Which of the 11 crystals of space group Cmm2 has a band gap of 0.6 eV, within 0.1 eV, is found by calculating candidates in turn with GLLB-SC in GPAW 26.7.0. The geometries come from an earlier relaxation with r2SCAN.

The mean atomic mass is already known for each candidate and is listed below.

\begin{tabular}{lr}
\hline
candidate & mean atomic mass (u) \\
\hline
Zn2BeCdTe2Se2 & 83.2 \\
Zn3CdTe2Se2 & 90.2 \\
Mg3Zn3Cd2Te8 & 94.7 \\
MgZn2CdTe2Se2 & 85.1 \\
VCu3Se2S2 & 58.0 \\
Nb2MoO8 & 37.3 \\
Mg3Zn3Cd2Se8 & 70.4 \\
NbCu3Se2S2 & 63.2 \\
Zn2CdHgTe2Se2 & 107.1 \\
Hf2SiGeO8 & 48.8 \\
Ta2MoO8 & 53.3 \\
\hline
\end{tabular}

Within crystals of space group Cmm2, earlier results show that candidates with a higher mean atomic mass mostly have a smaller band gap. The next candidate is chosen accordingly.

VCu3Se2S2 is calculated first and gives 1.5 eV.

Since the value exceeds the target, we move to a higher mean atomic mass and take Mg3Zn3Cd2Se8, whose mean atomic mass is 70.4 u. The result is 2.8 eV.

Mg3Zn3Cd2Se8 breaks the rule of thumb: its result is further from the target. Other factors than the mean atomic mass matter here. The search continues. To lower the result, Zn2CdHgTe2Se2 is taken next, with a higher mean atomic mass of 107.1 u. It gives 0.6 eV.

This crystal meets the target 0.6 eV within the tolerance, so it is the one sought. The search ends after three runs.